### Search over biaxial strain in the (111) plane for a chosen density of AlN (zinc blende)

For AlN (zinc blende), the biaxial strain in the (111) plane is varied until the density reaches 3.078 g/cm³ within 0.010 g/cm³. All runs use PBE in Quantum ESPRESSO 7.5. The workflow accepts -2, -1, 0, +1 and +2 % as settings and no others.

Starting at -1 %, the run returns 3.235 g/cm³. +1 % is chosen next because the value is too high and stretching a crystal usually lowers its density. The calculation returns 3.130 g/cm³. The last two runs define a straight line that meets the target at about +2.0 %. The nearest possible setting, +2 %, yields 3.079 g/cm³. The target of 3.078 g/cm³ is met within the tolerance after three runs.

Each run mentioned so far is listed below, ordered by the time it was made.

```
strain (%)  density (g/cm³)
-1                    3.235
1                     3.130
2                     3.079
```